### Search over share of B replaced by Al for a target lattice parameter a in BP (zinc blende)

The question here is at which share of B replaced by Al the lattice parameter a of BP (zinc blende) reaches 5.521 Å, within 0.050 Å. We answer it with calculations using PET-OMat-S in UPET 0.3.1. Calculations are available only at the following settings: 0, 25, 75 and 100 %.

Starting at 25 %, we obtain 4.818 Å. Too low. Since one point says nothing about the direction, we make a second run at 75 %, which gives 5.275 Å. Right direction, not far enough. The next run is at 100 %, which gives 5.509 Å. That is close enough to the target of 5.521 Å, and the search ends after three runs.